This section asks what biaxial strain in the (0001) plane brings the volume per atom of Zr2Hf3Te5S5 (P3m1) to 25.492 Å³. A tolerance of 0.030 Å³ applies, and the calculations use PBE+D3(BJ) in VASP 6.6.1. No settings other than 0, +0.5, +1 and +1.5 % can be run.

The first setting tried is 0 %. It gives 25.110 Å³.

So far the value is too low. The relevant fact is that stretching a crystal usually gives it more volume. Accordingly, +0.5 % is tried next. Its result is 25.304 Å³.

A linear estimate from the last two results points to about +0.98 %. The closest setting that can be used is +1 %. It yields 25.499 Å³.

This meets the target of 25.492 Å³ within the tolerance. Three runs were needed in total.